## ZrSi3O8 (P-4m2): setting density by biaxial strain in the (001) plane

At which biaxial strain in the (001) plane does ZrSi3O8 (P-4m2) reach a density of 2.11 g/cm³, within 0.01 g/cm³? Runs with rigid-ion Morse in LAMMPS answer this. The available settings are -3, -1.5, 0, +1.5 and +3 %, and no others can be run.

The first calculation, at 0 %, returns 2.06 g/cm³.

Current result: too low. Because stretching a crystal usually lowers its density, -3 % is the setting to try next. The run gives 2.11 g/cm³.

This result is close enough to 2.11 g/cm³, and the search ends.